## Finding a chosen work function in one of the films with (0001) faces

Candidates: 9 films with (0001) faces. Wanted: a work function of 4.205 eV, tolerance 0.040 eV. The work function is computed candidate by candidate with PBE in GPAW. Known mean nearest-neighbour distances from earlier calculations, listed by candidate:

| candidate | crystal structure | film | mean nearest-neighbour distance (Å) |
|---|---|---|---|
| Zn(0001) | hcp | 12.3 Å | 2.656 |
| Al(0001) | P6_3/mmc | 7.1 Å | 2.842 |
| Rh(0001) | hcp | 11.0 Å | 2.680 |
| Co(0001) | P6_3/mmc | 14.1 Å | 2.452 |
| Pt2Si3(0001) | P6_3/mmc | 18.2 Å | 2.462 |
| WMo3(0001) | R-3m | 3.7 Å | 2.466 |
| Li3Ga2(0001) | R-3m | 9.2 Å | 2.617 |
| In2AgAu(0001) | – | 7 Å, In at the surface | 2.925 |
| Al2In3(0001) | – | 14 Å, Al at the surface | 3.149 |

The search relies on earlier results for films with (0001) faces. In these, the work function is mostly smaller where the mean nearest-neighbour distance is larger. The first candidate is In2AgAu(0001). Its work function comes out as 3.981 eV. The value is too low, so the search moves to a smaller mean nearest-neighbour distance. Al(0001) has 2.842 Å, and its result is 3.845 eV. The result for Al(0001) moved away from the target, against the rule of thumb. The mean nearest-neighbour distance is not all that counts. The search goes on. Since the result is below the target, we pick Zn(0001), with a smaller mean nearest-neighbour distance of 2.656 Å. Result: 3.988 eV. That is too low. Next comes a crystal with a smaller mean nearest-neighbour distance: Li3Ga2(0001), at 2.617 Å. It gives 4.186 eV. This is the crystal the search was for. The search ends.